I want to find the pressure at which ZnSe (zinc blende) has an entropy at 298 K of 36.3 J/(K·mol of atoms), to within 0.1 J/(K·mol of atoms). The runs use PBE in VASP. For reference, the settings that can be run are 0, 1, 2 and 3 GPa. Values in between cannot be computed directly.

The first run, at 0 GPa, gives 37.2 J/(K·mol of atoms). The value from the first run, taken at an end of the range, was too high. The settings left to try all lie on the same side of it. Of these, 1 GPa is next, with a result of 36.9 J/(K·mol of atoms).

From the last two runs, a linear estimate gives 3.0 GPa. The closest setting available is 3 GPa, and it gives 36.3 J/(K·mol of atoms). With this result inside the tolerance, the search is complete after three runs.